### Looking through crystals that contain niobium for a target Fermi velocity

Among 8 crystals that contain niobium, one with a Fermi velocity of 5.24 ×10⁵ m/s, within 0.10 ×10⁵ m/s, is wanted. The calculations are done with optB88-vdW in VASP 6.6.1, candidate by candidate. Note the two steps: the structures were relaxed with PBEsol, and the properties were calculated afterwards with a different method. We already have the mean atomic mass for all candidates, as listed below.

```
candidate       mean atomic mass (u)
TaNbSi2 (Immm)                  82.5
ZrNbCN (R3m)                    52.5
NbVN2 (P3m1)                    43.0
HfNbSi2 (Immm)                  81.9
TiNbSi2 (Immm)                  49.2
ZrNbSi2 (Immm)                  60.1
NbAg (P4/mmm)                  100.4
NbN (wurtzite)                  53.5
```

Among crystals that contain niobium, earlier results suggest that the Fermi velocity is mostly higher when the mean atomic mass is higher. The search makes use of this trend.

First, we calculate ZrNbCN. The result is 6.61 ×10⁵ m/s. Since the result is above the target, we look for a lower mean atomic mass. NbVN2, at 43.0 u, gives 2.69 ×10⁵ m/s. From a linear estimate, a mean atomic mass of about 49.2 u should hit the target. Of the remaining crystals, TiNbSi2 is closest at 49.2 u, and its result is 5.25 ×10⁵ m/s. With a result this close to 5.24 ×10⁵ m/s, this crystal is the answer, found after three runs.